### Finding a crystal with the wanted density among crystals of space group P4/mmm that contain oxygen

Using CHGNet 0.3.0 in the chgnet package, I went through 11 crystals of space group P4/mmm that contain oxygen one at a time to find one with a density of 5.8 g/cm³, allowing 0.2 g/cm³. Here is the mean atomic mass for each candidate, which was known beforehand.

| candidate | mean atomic mass (u) |
|---|---|
| BaCaHf2O6 | 63.04 |
| Sr2HfMnO6 | 50.47 |
| Na5NiSO2 | 26.41 |
| Sr2TiSnO6 | 43.78 |
| Ba2NbBiO6 | 67.25 |
| TaPbNO2 | 86.83 |
| Sr3Zr2HfO9 | 51.19 |
| La2ScTiO6 | 46.66 |
| CrMoO6 | 30.49 |
| VPbNO2 | 60.83 |
| Ba2TaFeO6 | 60.74 |

Earlier results for crystals of space group P4/mmm that contain oxygen showed that those with a higher mean atomic mass mostly had a higher density, so I used that to guide the choice. I started with BaCaHf2O6, which gave 7.3 g/cm³. Since the value was too high, I went for Sr3Zr2HfO9, with a lower mean atomic mass of 51.19 u. It came out at 5.8 g/cm³. With this crystal inside the tolerance, the search was complete after two runs.